## Screening of crystals of four elements by minimum direct gap

A search was made among 11 crystals of four elements for a minimum direct gap of 1.57 eV, within 0.09 eV, with each candidate calculated in turn using PBEsol in the unnamed plane-wave code.

The following table records the formation energy of the candidates, taken from calculations made earlier.

```
candidate    structure  formation energy (eV/atom)
ZrSiGe2O8         P3m1                     −2.2744
WMo2TeO12           P4                     −1.7208
LiBiTeO6          Imma                     −1.0473
Ba2ScNbO6       P4/mmm                     −3.1743
Ba4Zr3TiO12     P4/mmm                     −3.3300
Al3Si5N9O         Pbcm                     −1.1745
AlGa2AsP2         Imm2                     −0.4200
Si2GeSnO8         Imm2                     −2.1647
Sr2ScNbO6        Fm-3m                     −3.1981
AlGaCu2Te4         I-4                     −0.2625
MgCd2HgSe4       I-42m                     −0.6334
```

For crystals of four elements, previous results indicated that the formation energy and the minimum direct gap mostly moved in opposite directions, those with a higher formation energy having a smaller minimum direct gap. This informed the selection. The search began with ZrSiGe2O8, which gave a minimum direct gap of 3.21 eV. The value lay above the target, so the search moved to a higher formation energy. For AlGa2AsP2, with −0.4200 eV/atom, the calculation gave 1.66 eV. This result identified the crystal that had been sought, after two runs.